### Finding the biaxial strain in the (11-20) plane for a set strain normal to the plane in FeBC (P6_3mc)

The task is to find the biaxial strain in the (11-20) plane that brings the strain normal to the plane of FeBC (P6_3mc) to 0.18 %, within 0.02 %. Each run uses PET-OMat-S in UPET. Runs are possible at -1, -0.5, +0.5 and +1 % only.

At +0.5 %, the first calculation gives -0.13 %. So far the result is too low, and a crystal that is stretched in a plane usually gets thinner across it. The next run therefore uses -1 % and yields 0.24 %. The target lies between the results at -1 % and +0.5 %, so the next run uses -0.5 %, which lies between them. It gives 0.18 %. This meets the target of 0.18 % within the tolerance, so no further run follows.

The runs above are summarized in the next table, in the order in which they took place.

```
strain (%),normal strain (%)
0.5,-0.13
-1,0.24
-0.5,0.18
```